Selecting the strain along [100] under uniaxial stress for a given volume per atom in Ba2HfTiO6 (P4/mmm)

At which strain along [100] under uniaxial stress does the volume per atom of Ba2HfTiO6 (P4/mmm) come to 13.94 Å³, within a tolerance of 0.01 Å³? Calculations with PET-OMat-S, carried out in UPET, are used to answer this. Runs were possible at -3, -2, -1 and 0 % only, and the discussion below is confined to these settings.

A first run is made at 0 %, yielding 14.01 Å³. At -2 %, the calculation gives 13.87 Å³. This setting was selected because the preceding value was too high and because stretching a crystal usually gives it more volume. Linear estimation from the two latest runs suggests a setting of about -1.0 %. The nearest available choice, -1 %, is calculated next and yields 13.94 Å³. The result agrees with the target of 13.94 Å³ to within the tolerance, so no further runs are required.